To find the strain along [111] under uniaxial stress at which SiC (zinc blende) attains a mean nearest-neighbour distance of 1.8933 Å, within 0.0010 Å, we performed a series of r2SCAN calculations with GPAW. Since runs are possible only at -3, -1.5, 0, +1.5 and +3 %, the answer is restricted to these values.

Starting at 0 %, we obtain 1.8901 Å. It is known that stretching a crystal usually moves its atoms apart. As the current result was too low, this pointed to +1.5 % as the next setting, and the run there gave 1.8934 Å. This is close enough to the target of 1.8933 Å to fall within the tolerance, which ended the search.